## Finding the biaxial strain in the (001) plane at which ScGaSiGeO7 (P1) reaches a target maximum zone-centre phonon frequency without LO shift

At what biaxial strain in the (001) plane does ScGaSiGeO7 (P1) reach a maximum zone-centre phonon frequency without LO shift of 1064.6 cm⁻¹, within 0.5 cm⁻¹? Calculations with r2SCAN in the unnamed code can answer that, as follows. Only the following settings can be run: -3, -2, -1 and 0 %.

At 0 % the result is 1075.4 cm⁻¹. The first run used a setting at one end of the range, and its value came out too high. That leaves only the settings on one side, so the next run uses -1 %. It gives 1074.8 cm⁻¹.

The change was in the right direction, only too small. Continuing to -2 % gives 1071.4 cm⁻¹. Still short of the target, though moving the right way, so I continued to -3 %, which gives 1064.9 cm⁻¹. That is within tolerance of the target, so the search stops here.